**Biaxial strain in the (001) plane needed for a given volume per atom in Si3GeSn2 (Imm2)**

We search for the biaxial strain in the (001) plane that brings the volume per atom of Si3GeSn2 (Imm2) to 26.0 Å³. The tolerance is 0.1 Å³. All runs use PBE in VASP. Calculations can be done for -2, -1, 0, +1 and +2 % and for no other setting.

First run: at 0 %, the value is 25.6 Å³.
The value so far is too low. We know that stretching a crystal usually gives it more volume. This points to +1 % as the next setting. It gives 25.9 Å³.
The run at +1 % gives 25.9 Å³, which meets the target of 26.0 Å³. The search took two runs.